Aim of this series: the biaxial strain in the (010) plane giving NiRuGe2 (P2_1) a mean nearest-neighbour distance of 2.4208 Å within 0.0006 Å, found from runs with PET-MAD-S 1.6 in UPET 0.3.1. We could run the calculations at 0, +0.5, +1 and +1.5 %, and at no other settings.

The series began at +1.5 %, with a result of 2.4289 Å. Since the value was too high and stretching a crystal usually moves its atoms apart, the setting was moved to +0.5 %. That run gave 2.4210 Å. That met the target within the tolerance. The search was closed after two runs.